Which of 14 crystals that contain aluminium has an effective hole mass of 0.36 mₑ within 0.08 mₑ? Effective hole mass is calculated one candidate at a time with RPBE in SIESTA 5.4.2. Known minimum direct gaps of the candidates, taken from earlier calculations, are listed below.

```
candidate          minimum direct gap (eV)
ScAl2InO6 (R3)                         3.2
Al3SbAsP (P3m1)                        0.6
YAlGaN3 (Imm2)                         1.2
Al3Sb2As (Imm2)                        1.1
AlInAs2 (R3m)                          0.3
ScAlO3 (R3c)                           4.7
AlGaInN3 (Imm2)                        1.0
Al6InSb7 (R3m)                         0.7
Al2SbAs (P-4m2)                        0.8
Al5As3P2 (R3m)                         2.0
ScAlO3 (C2/m)                          4.3
Ba2NbAlO6 (Fm-3m)                      2.9
Al3SbAs2 (P3m1)                        0.6
Al3As2P (Imm2)                         1.8
```

In earlier results for crystals that contain aluminium, minimum direct gaps and effective hole masses mostly rise together: a larger minimum direct gap usually means a larger effective hole mass. This guides the choice. First candidate: ScAlO3 (R3c), 1.18 mₑ. Above the target, so a smaller minimum direct gap is tried next. Ba2NbAlO6, at 2.9 eV, gives 1.21 mₑ. Contrary to the rule of thumb, Ba2NbAlO6 moved the result away from the target. Something besides minimum direct gap matters here. The search goes on. Being above the target, this points to a crystal with a smaller minimum direct gap, and YAlGaN3, at 1.2 eV, yields 0.41 mₑ. Match found after three runs: this crystal meets 0.36 mₑ within tolerance.